Among 10 crystals of space group Immm, we look for one with a density of 8.0 g/cm³ ± 0.2 g/cm³. Candidates are calculated one by one with r2SCAN in VASP.

Each candidate's mean atomic mass, known in advance, is given below.

| candidate | mean atomic mass (u) |
|---|---|
| WB4 | 45.4 |
| Hf2SeN2 | 92.8 |
| SiPb3O8 | 64.8 |
| ZrSi3O8 | 25.3 |
| Hf2SN2 | 83.4 |
| Ti3SiO8 | 25.0 |
| KNi2Sb2P2 | 66.0 |
| HfV4N5 | 45.2 |
| Hf2TeN2 | 102.5 |
| Mg3Cd2O5 | 37.8 |

In earlier results for crystals of space group Immm, mean atomic masses and densities mostly rise together. A higher mean atomic mass thus suggests a higher density.

WB4 is calculated first and gives 8.8 g/cm³. To lower the result, the next crystal has a lower mean atomic mass: Mg3Cd2O5, 37.8 u, giving 5.8 g/cm³. The last two results give a linear estimate of about 43.4 u for the mean atomic mass. Among the rest, HfV4N5 (45.2 u) is nearest. It gives 8.0 g/cm³. This is the crystal sought, and the search stops here after three runs.